This brief searches 15 films with (001) faces for one whose ionisation energy is 4.90 eV, to within 0.10 eV. Each candidate is calculated in turn with LDA, using SIESTA. The crystal structures had been relaxed with PBEsol before these calculations.

The table lists the band gap of each candidate, taken from earlier calculations.

| candidate | crystal structure | film | band gap (eV) |
|---|---|---|---|
| HfSO(001) | P2_13 | 11.3 Å | 2.0 |
| Ba2PbO4(001) | I4/mmm | 19.9 Å | 1.3 |
| Ta3N5(001) | Cmcm | 15.4 Å | 1.1 |
| BaTiAg2Se4(001) | I222 | 8.4 Å | 1.1 |
| HfGeO4(001) | I4_1/a | 7.8 Å | 3.6 |
| HfPbO3(001) | Pnma | 8.7 Å | 1.9 |
| SiO2(001) | P4_12_12 | 8.8 Å | 3.7 |
| MgGeO3(001) | C2/c | 10.2 Å | 2.4 |
| SiGe(001) | Pmma | 22.2 Å, H-capped | 0.7 |
| TiGeO4(001) | I4_1/a | 7.7 Å | 2.9 |
| PbTe(001) | rock salt | 6.4 Å | 1.2 |
| Al2O3(001) | C2/m | 16.4 Å | 2.8 |
| KF(001) | rock salt | 10.6 Å | 5.8 |
| Al4SiO8(001) | C2/m | 7.4 Å | 2.3 |
| MgZnO2(001) | I4_1/amd | 4.3 Å | 1.5 |

Within films with (001) faces, those with a larger band gap have mostly shown a higher ionisation energy in earlier results, and this guides the search. The first candidate is Al2O3(001), and its ionisation energy comes out as 6.97 eV. This is too high, so a crystal with a smaller band gap is tried next: SiGe(001), whose band gap is 0.7 eV. It gives 4.57 eV. The result lies below the target. The next candidate therefore has a larger band gap: Ta3N5(001), at 1.1 eV, which gives 4.82 eV. This crystal is the one that was looked for, and the search ends here.